We wanted to find the biaxial strain in the (0001) plane at which GaInP2 (P3m1) had an in-plane stress of 3.79 GPa, give or take 0.40 GPa. For that we ran PET-MAD-S 1.6 in UPET. Only the settings -2.4, -1.2, +1.2 and +2.4 % are admissible for the calculations.

Our first try was at +1.2 %, which came out at 1.83 GPa. At this point the value was too low. We knew that more stretching needs more tensile stress, so we moved to +2.4 %, which gave 3.51 GPa. So we had hit the target within the tolerance and stopped.